At what pressure does the elastic constant C11 of Mo (bcc) reach 523.99 GPa, to within 2.00 GPa? We answer this with calculations using PBEsol in Quantum ESPRESSO. Only the settings 0, 2.5, 5 and 7.5 GPa are open to calculation, and no values in between can be tried.

At 7.5 GPa, the starting point, the result is 538.70 GPa. Starting at an end of the range gave a value that was too high. That leaves a single direction to search in, and the next choice is 5 GPa. It yields 524.89 GPa. This is within the tolerance, and the search ends here after two runs.